At which share of Se replaced by Ge does the distance to the site's neighbours of Cu2ZnSnSe4 (I-42m) come to 2.5129 Å, within 0.0007 Å? Calculations with PET-OMat-S in UPET 0.3.1 answer this. Runs are possible at 0, 6.25, 12.5 and 25 % and at no other setting.

We start at 12.5 %, which gives 2.5110 Å. The result is too low. To see which way to move, a second run is made at 6.25 %, giving 2.5034 Å.

The result moved away from the target. The next run therefore goes to the other side, at 25 %, and gives 2.5146 Å. No available setting meets the tolerance. The target of 2.5129 Å lies between the results for the neighbouring settings 12.5 % and 25 %, but neither result is close enough. The nearer one is 25 %, at 2.5146 Å. A straight line between the two results reaches 2.5129 Å at about 19.1 %.